Using r2SCAN in VASP, we determined the biaxial strain in the (110) plane required for the density of SiO2 (I-42d) to equal 2.21 g/cm³ within 0.01 g/cm³. Runs are available at -4.5, -3, -1.5 and 0 % and at no other settings.

The first calculation, at −1.5 %, gave 2.28 g/cm³.

It is known that stretching a crystal usually lowers its density. With the current value too high, the search moved to 0 %, where the result was 2.21 g/cm³. With this value inside the tolerance, the search was concluded.